Determination of the biaxial strain in the (001) plane that gives Ge4Se3S (Pm) the required volume per atom

At which biaxial strain in the (001) plane does Ge4Se3S (Pm) attain a volume per atom of 21.89 Å³, within a tolerance of 0.05 Å³? Calculations with rev-vdW-DF2 in VASP are used to answer this. Runs can be carried out at -2.4, -1.6, -0.8 and 0 % only.

A first calculation is carried out at -1.6 %. It gives 22.21 Å³. With the value too high, the relation that stretching a crystal usually gives it more volume determines the side on which to continue. The run at -2.4 % returns 21.90 Å³. The deviation from 21.89 Å³ is within the tolerance. The search is therefore complete after two runs.